# Search among films with (11-20) faces for a crystal with a given surface energy

Calculations with LDA in the unnamed code were run on one candidate at a time to find which of 13 films with (11-20) faces had a surface energy of 1.838 J/m², within 0.100 J/m².

The following values of mean nearest-neighbour distance, one per candidate, came from earlier calculations.

\begin{tabular}{lrrr}
\hline
candidate & crystal structure & film & mean nearest-neighbour distance (Å) \\
\hline
Au2PtIr(11-20) & P-6m2 & 6.9 Å & 2.60 \\
In2SiS(11-20) & R3m & 8.5 Å & 2.53 \\
Hg2AsI(11-20) & R3m & 8.9 Å & 2.57 \\
Ga5AsP2N2(11-20) & R3m & 7.2 Å & 2.07 \\
VMoN2(11-20) & P6\_3/mmc & 5.6 Å & 1.96 \\
MgSnTeS(11-20) & R3m & 14.2 Å & 2.61 \\
Y2ScInN4(11-20) & R-3m & 6.7 Å & 2.13 \\
SiSn2C(11-20) & R3m & 3.8 Å & 2.04 \\
TiAlO3(11-20) & R3c & 9.8 Å & 1.85 \\
CdPbTe2(11-20) & R-3m & 4.4 Å & 2.80 \\
In2S3(11-20) & R-3 & 6.5 Å & 2.44 \\
NaFeO2(11-20) & R-3m & 5.7 Å & 1.95 \\
TiTa3C3(11-20) & R3m & 4.6 Å & 2.04 \\
\hline
\end{tabular}

Candidates were picked using a trend seen in earlier results for films with (11-20) faces, where those with a larger mean nearest-neighbour distance mostly showed a lower surface energy. The search began with SiSn2C(11-20), whose surface energy came out as 0.664 J/m². To bring the value up toward the target, TiAlO3(11-20) was taken next for its smaller mean nearest-neighbour distance of 1.85 Å. The result was 1.800 J/m². Its result lay close enough to the target of 1.838 J/m², so this was the crystal that was looked for.